### Matching a required volume per atom within a set of crystals that contain aluminium

A volume per atom of 12.00 Å³, with a tolerance of 0.80 Å³, is to be found among 10 crystals that contain aluminium. Each candidate is calculated separately with SevenNet-l3i5 in SevenNet 0.13.0. For each candidate, the mean atomic mass is already available:

| candidate | structure | mean atomic mass (u) |
|---|---|---|
| BaSrNbAlO6 | I4/mmm | 44 |
| AlCu6Bi | P-6m2 | 77 |
| Al2SbP | R-3m | 52 |
| Al3In5Sb5P3 | Pm | 85 |
| Al4Ni3Cu | R-3m | 43 |
| YAlO3 | R-3c | 33 |
| YAl3F12 | Im-3m | 25 |
| AlGa2As3 | Imm2 | 65 |
| LaAl2BO6 | R32 | 30 |
| Al2Ga2InSb5 | Imm2 | 92 |

Among crystals that contain aluminium, mean atomic mass and volume per atom mostly rise together according to earlier results. This trend was used to pick the next candidate. A first calculation for AlGa2As3 yields 23.81 Å³. The value is too high. A candidate with a lower mean atomic mass, LaAl2BO6 at 30 u, was calculated next and yields 10.03 Å³. A linear estimate from the last two results places the target near a mean atomic mass of 35 u. The closest remaining candidate is YAlO3, at 33 u, which gives 10.41 Å³. The value is too low. A candidate with a higher mean atomic mass, Al4Ni3Cu at 43 u, was calculated next and yields 12.25 Å³. This crystal is thus the one that was sought, found after four runs.